Among 16 crystals that contain lanthanum, I'm looking for one whose elastic constant C12 comes to 42.79 GPa, within 4.00 GPa. Method: MACE-MPA-0 in MACE 0.3.16, one candidate per run.

We already have the formation energy for all candidates from earlier calculations:

```
candidate	formation energy (eV/atom)
La2ScGaO6 (P4/mmm)	-3.13
LaLuO3 (P6_3/mmc)	-3.70
LaErO3 (P3m1)	-3.62
LaMoGe3 (P6_3/mmc)	-0.47
LaCu2PS2 (I4/mmm)	-0.49
La2ScGaO6 (R-3)	-3.25
La3Al (Cu3Au type)	-0.19
LaScAlGaO6 (R3)	-3.08
LaSi2Ge2 (P-3m1)	-0.23
NaLaSO (P4/nmm)	-2.36
LaLuAl2O6 (P-3m1)	-3.33
Ba2LaNbO6 (Fm-3m)	-3.11
La2ScTiO6 (Fm-3m)	-3.44
La2Ti2TeO5 (P4/mmm)	-2.67
La3Pb (Cu3Au type)	-0.39
La2TiPbO6 (R-3)	-2.96
```

Among crystals that contain lanthanum, a higher formation energy has mostly gone with a lower elastic constant C12 in earlier results, so the search uses that as a guide.

Candidate 1 is La2ScGaO6 (R-3), with an elastic constant C12 of 197.25 GPa. That's too high, so next is a crystal with a higher formation energy: La3Al, at −0.19 eV/atom. It gives 23.33 GPa. The last two results, joined by a straight line, point to a formation energy of about −0.53 eV/atom. Among the candidates left, LaCu2PS2 is nearest, with −0.49 eV/atom, and gives 43.47 GPa. So this crystal is the one, and no further candidates need checking.